### Finding the biaxial strain in the (0001) plane at which HfN (NiAs type) reaches a set strain normal to the plane

Target: a strain normal to the plane of -0.5 %, within 0.1 %, for HfN (NiAs type). Setting varied: biaxial strain in the (0001) plane. Method: PET-OMat-S in UPET 0.3.1. No setting other than -1, -0.5, +0.5 and +1 % can be run.

Starting at -1 %, the value is 0.5 %. The current value is too high, and a crystal that is stretched in a plane usually gets thinner across it. This points to -0.5 % as the next setting. It gives 0.3 %.

A straight line through the two latest results meets the target near +1.50 %, so the next run uses +1 % and gives -0.5 %. That result meets the target of -0.5 % within the tolerance. The search stops after three runs.

For reference, the full set of runs follows in chronological order.

```
strain (%)  normal strain (%)
-1                        0.5
-0.5                      0.3
1                        -0.5
```